## Finding the biaxial strain in its plane at which TaS2 (single layer) attains a chosen film height

Using MACE-MPA-0 in MACE, I searched for the biaxial strain in its plane at which the calculated film height of TaS2 (single layer) equals 2.98 Å to within 0.01 Å. Calculations can be carried out only at the following settings: 0, +1, +2 and +4 %.

The first run, at 0 %, gave 3.04 Å. Starting from an extreme setting gave a value that was too high. With every remaining setting on one side, +2 % was tried next, and the result was 2.98 Å. With this value inside the tolerance, I stopped the search after two runs in total.